### Reaching a set strain normal to the plane in NiPdGe (P3m1) by changing the biaxial strain in the (0001) plane

The question is at which biaxial strain in the (0001) plane the strain normal to the plane of NiPdGe (P3m1) reaches 3.25 %, within 0.40 %. We answer it with PBE calculations in VASP. The available runs are at -1.6, -0.8, +0.8 and +1.6 % only.

At -0.8 % the result is 2.02 %. The current value is too low, and a crystal that is stretched in a plane usually gets thinner across it. So the next run uses -1.6 %. The result is 4.03 %. -1.6 % and -0.8 % are neighbouring settings, and the target of 3.25 % lies between their results. Neither result is within the tolerance, though. The closer one is -1.6 %, at 4.03 %. A straight line between the two results reaches 3.25 % at about -1.29 %.